At what isotropic strain does the minimum direct gap of CaO (zinc blende) come to 4.11 eV, within a tolerance of 0.05 eV? This is settled by calculations at the PBE level in the unnamed plane-wave code. Calculations are, however, available only at -1.71, -0.4, 0, +3.51 and +5.72 %, so the answer must be drawn from these settings alone.

The calculation at 0 % returns 3.86 eV.

The value falls short of the target. Since one run alone does not reveal the direction of change, a further calculation is performed at −0.4 %, yielding 3.93 eV.

Drawing a straight line through the two most recent results, one expects the target at roughly −1.43 %. At −1.71 %, the nearest available setting, the value is 4.14 eV.

The target of 4.11 eV is thereby met to within the tolerance, and the search stops here.

For reference, every run is gathered in the following table, arranged in the order in which it was made.

| strain (%) | minimum direct gap (eV) |
|---|---|
| 0 | 3.86 |
| −0.4 | 3.93 |
| −1.71 | 4.14 |